Here the search is over 14 crystals that contain tin for an effective electron mass of 0.600 mₑ, allowing 0.020 mₑ. The calculations are done one at a time with PBE in ABINIT. From earlier calculations, the band gap of each candidate is already known:

```
candidate     structure  band gap (eV)
ZrHf2SnO8         I-42m          3.593
SiGeSn2O8            Pm          1.159
SnSiO4           C222_1          2.941
Ge2SnO6            C222          2.434
Zr2Si2GeSnN8         Pm          1.780
Zr3SnC4           P-43m          0.303
GeSnO4          P-42_1m          0.696
BaZr2SnO6          Amm2          3.211
HfGe2SnO8          C222          1.874
TiSnPb2O6          Pmm2          1.924
TiSnPb2O6           R3m          2.566
Zr2PtSnS8          C2/m          0.541
Cs2SnBr6          Fm-3m          1.393
ZrSn3C4           P-43m          1.690
```

To choose the next candidate, it helps that for crystals that contain tin a larger band gap has mostly gone with a larger effective electron mass in earlier results. I started with HfGe2SnO8, whose effective electron mass comes out as 0.336 mₑ. Too low, so the next choice is BaZr2SnO6, whose band gap is larger at 3.211 eV. The result is 0.722 mₑ. The linear estimate from the last two results is a band gap of roughly 2.788 eV. SnSiO4, with 2.941 eV, is the closest of those left, and its result is 0.591 mₑ. That does it: SnSiO4 gives 0.591 mₑ, close enough to 0.600 mₑ. The search took three runs.